# Setting biaxial strain in the (0001) plane to reach a chosen density in ZrCdAu6Se6 (R3)

The aim is to find the biaxial strain in the (0001) plane at which ZrCdAu6Se6 (R3) attains a density of 9.010 g/cm³ (tolerance 0.010 g/cm³). Calculations with PBEsol in VASP 6.6.1 are used to answer this. The runs were restricted to -0.75, 0, +0.75 and +1.5 %, and no other settings can be evaluated.

At −0.75 %, the initial calculation yields 9.196 g/cm³. At this stage the result is too high. It is known that stretching a crystal usually lowers its density. The search therefore moves to 0 %, where the value is 9.100 g/cm³. A straight line through the last two runs reaches the target at about +0.70 %. The nearest available setting, +0.75 %, gives 9.016 g/cm³. The target is thereby reached within the tolerance, which ends the search after a total of three runs.